# Searching crystals of space group P1 that contain sulfur for a wanted Debye temperature

Problem: which of 10 crystals of space group P1 that contain sulfur has a Debye temperature of 286.5 K, to within 7.0 K? We calculate the Debye temperature with PET-OMat-S in UPET 0.3.1, one candidate at a time.

Earlier calculations give the volume per atom of each candidate, as listed in the table below.

| candidate | volume per atom (Å³) |
|---|---|
| CuAg2HgAs2S6 | 22.40 |
| CdAg2HgAs2S6 | 23.62 |
| Li4SiGeS6 | 20.27 |
| Fe4SbAs3S4 | 15.04 |
| AlGaIn2Se3S3 | 22.38 |
| Li6Sb2Se5S | 23.00 |
| Zn4Hg5Te6S3 | 30.15 |
| AlGaIn2SeS5 | 21.05 |
| AlGaIn2Se4S2 | 22.93 |
| ScAgTeS | 28.90 |

Previous results for crystals of space group P1 that contain sulfur indicate that the Debye temperature is mostly lower when the volume per atom is larger. That helps us choose among the candidates.

Starting with Li4SiGeS6, we find a Debye temperature of 338.9 K.

The value exceeds the target. Next is CuAg2HgAs2S6, with a larger volume per atom, namely 22.40 Å³. The calculation gives 197.8 K.

The linear estimate through the last two points is a volume per atom of about 21.06 Å³. We calculate AlGaIn2SeS5, whose volume per atom of 21.05 Å³ is closest, and get 288.4 K.

So this is the crystal we were looking for.